## Screening crystals of space group C2/m for Debye temperature

Among 8 crystals of space group C2/m, the one sought has a Debye temperature of 357 K, allowing 10 K. Its Debye temperature is obtained candidate by candidate with PET-OMat-S in UPET 0.3.1. From earlier calculations, the volume per atom of every candidate is already known:

| candidate | volume per atom (Å³) |
|---|---|
| Nb2Mo3 | 16.7 |
| YSc4N5 | 12.2 |
| ZrHfTiN3 | 11.2 |
| TaIr5 | 15.0 |
| Al8Si3C3 | 15.8 |
| ZrMo3N4 | 10.7 |
| Co3RuSi8 | 13.6 |
| Zr7HfC8 | 13.0 |

In earlier results for crystals of space group C2/m, crystals whose volume per atom is larger mostly had a lower Debye temperature. The search follows this rule within the family.

A first calculation, for Co3RuSi8, yields 432 K. Too high a value calls for a larger volume per atom. The candidate TaIr5, with 15.0 Å³, is calculated next and gives 391 K. Linear estimate: a volume per atom near 16.2 Å³. The closest remaining candidate is Al8Si3C3, at 15.8 Å³, with a result of 480 K. Contrary to the rule of thumb, Al8Si3C3 lands further from the target. Other factors besides volume per atom play a part. Since the result exceeds the target, Nb2Mo3 follows, its volume per atom being larger at 16.7 Å³. The result is 363 K. After four runs, Nb2Mo3 is found to meet the target with a result of 363 K.